The aim is to find the strain along [001] under uniaxial stress at which LaIr2Si2 (P4/nmm) has a volume per atom of 17.71 Å³, within 0.01 Å³. The volume per atom is calculated with PET-MAD-S 1.6 in UPET. Only the settings -1, 0, +1 and +2 % are accessible to the calculations.

Run 1 is made at 0 %. Result: 17.64 Å³. With the result too low, the search turns to the side indicated by physics: stretching a crystal usually gives it more volume. Accordingly, +2 % is run next and returns 17.78 Å³.

A straight line through the two latest results gives about +1.0 %. The nearest setting that can be used is +1 %. It gives 17.71 Å³. This meets the target of 17.71 Å³ within the tolerance, and the search is complete after three runs.